Which of 12 crystals that contain gallium has an elastic constant C13 of 29.17 GPa, within 3.00 GPa? To answer this, the elastic constant C13 is computed for each candidate in turn, with PBEsol in VASP. The candidates and their formation energies, taken from earlier calculations, are as follows.

```
candidate   structure  formation energy (eV/atom)
GaB2Sb3          P3m1                      0.3532
Ga2BP3           P3m1                     −0.1928
GaInAs2          P3m1                     −0.2150
Sc3Ga2InN6       P3m1                     −1.0514
GaIn3Cd2O8       R-3m                     −1.5705
AlGaB2N4         P3m1                     −0.8367
Ga4InN5           I-4                     −0.4827
Ga3As2N          P3m1                     −0.1191
ScAlGa2S6          R3                     −1.0074
GaIn2Te2Se       P3m1                     −0.3008
GaCuS2          I-42d                     −0.6177
AlGa2Sb3         P3m1                     −0.1133
```

For crystals that contain gallium, a higher formation energy has in earlier results usually been accompanied by a lower elastic constant C13. The next candidate was selected accordingly.

The search begins with Ga2BP3, which gives 48.30 GPa.

To lower the result, a candidate with a higher formation energy is selected: AlGa2Sb3 (−0.1133 eV/atom), giving 26.58 GPa.

Its value lies within the tolerance, and it is thus the crystal sought.